I look for the pressure that gives Cd3Ni4Ge3 (P2/m) a lattice parameter b of 3.91 Å, within 0.01 Å. Method: PBEsol, run in VASP. My choice is limited to 0, 5, 10, 15 and 20 GPa.

Starting point 0 GPa. Result: 4.04 Å.

Current result: too high. Because pressure usually shortens the lattice parameters, the next setting is 10 GPa. It gives 3.95 Å.

From a straight line through the last two runs: about 14.4 GPa. Next run at 15 GPa, the closest I can use. Result: 3.91 Å.

That meets the target of 3.91 Å, and I end the search.

The table lists every run so far, in the order of execution.

| pressure (GPa) | b (Å) |
|---|---|
| 0 | 4.04 |
| 10 | 3.95 |
| 15 | 3.91 |